Determination of the biaxial strain in the (010) plane yielding a specified volume per atom for TaNbAsP (Cm)

For TaNbAsP (Cm), the biaxial strain in the (010) plane that brings the volume per atom to 16.88 Å³ within 0.02 Å³ was sought through calculations with SevenNet-l3i5 in SevenNet 0.13.0. No settings other than -2.25, -1.5, -0.75 and 0 % can be used in the calculations.

The first run, at 0 %, gave 17.01 Å³. Because stretching a crystal usually gives it more volume, a value that is too high indicates on which side the next setting should lie. Accordingly, −1.5 % was tried, with a result of 16.76 Å³.

According to a straight line through the two latest results, the target lies at about −0.78 %. At −0.75 %, the nearest possible setting, 16.88 Å³ was obtained. With this, the target was reached to within the tolerance after three runs in total.

In the following table, each run is listed in the order of its execution.

| strain (%) | volume per atom (Å³) |
|---|---|
| 0 | 17.01 |
| −1.5 | 16.76 |
| −0.75 | 16.88 |